The question is which of 11 crystals with the Heusler structure that contain tin has an elastic constant C12 of 95.3 GPa, within 4.0 GPa. I calculate the elastic constant C12 with PET-OMat-S in UPET 0.3.1, one candidate at a time. From earlier calculations, the candidates have the following values of mean nearest-neighbour distance.

```
candidate  mean nearest-neighbour distance (Å)
CuHg2Sn                                   3.08
Li2AgSn                                   2.83
Ni2CuSn                                   2.59
Ni2AgSn                                   2.67
MgNi2Sn                                   2.67
CuRh2Sn                                   2.69
Cu2AgSn                                   2.76
Au2PdSn                                   2.89
Ni2AuSn                                   2.68
Ni2PdSn                                   2.64
Co2AgSn                                   2.66
```

The choice follows a trend from earlier results for crystals with the Heusler structure that contain tin: a larger mean nearest-neighbour distance mostly comes with a lower elastic constant C12.

1. I start with Ni2AgSn, which gives 130.5 GPa.
2. Since the result lies above the target, I pick Li2AgSn, whose mean nearest-neighbour distance is larger at 2.83 Å. It gives 38.4 GPa.
3. A linear estimate places the target at a mean nearest-neighbour distance near 2.73 Å. Among the remaining crystals, Cu2AgSn with 2.76 Å is closest. It gives 96.0 GPa.

This lies within the tolerance, so the search ends with this crystal after three runs.